Problem: which of the 13 crystals of space group Amm2 has a mean nearest-neighbour distance of 2.80 Å, to within 0.04 Å? The mean nearest-neighbour distance is calculated with PET-OMAD-S in UPET 0.3.1, one candidate at a time. The table gives the known mean atomic mass of each candidate.

| candidate | mean atomic mass (u) |
|---|---|
| TiWO5 | 44.5 |
| Zn2CdHg5Se4S4 | 105.6 |
| Si15Sn | 33.7 |
| GeSnSeS | 75.6 |
| Lu3In2Pt3Sn | 162.1 |
| La2Al4Cu3Ag3 | 75.0 |
| IrMoO5 | 52.6 |
| Ga2In3BN6 | 48.2 |
| Ba2TiPbO6 | 62.6 |
| YSc3In2N6 | 44.8 |
| SnPbSbCl | 120.8 |
| SrHfPt2 | 164.1 |
| Ta3WMo2 | 153.1 |

In earlier results for crystals of space group Amm2, the mean atomic mass and mean nearest-neighbour distance mostly rise together, a higher mean atomic mass going with a larger mean nearest-neighbour distance. This shapes the choice.

The first candidate is Si15Sn. Its mean nearest-neighbour distance comes out at 2.36 Å. Too low, so GeSnSeS is tried next, with its higher mean atomic mass of 75.6 u. Result: 2.68 Å. The linear estimate for the mean atomic mass is about 91.3 u. The nearest candidate left is Zn2CdHg5Se4S4 (105.6 u), giving 2.47 Å. Against expectation, Zn2CdHg5Se4S4 moved away from the target. The mean atomic mass is therefore not decisive on its own. The search continues. Since the value falls short of the target, we choose a higher mean atomic mass: Ta3WMo2 (153.1 u), which gives 2.71 Å. Since the value falls short of the target, we choose a higher mean atomic mass: SrHfPt2 (164.1 u), which gives 2.78 Å. This is the crystal we were looking for, so the search ends here.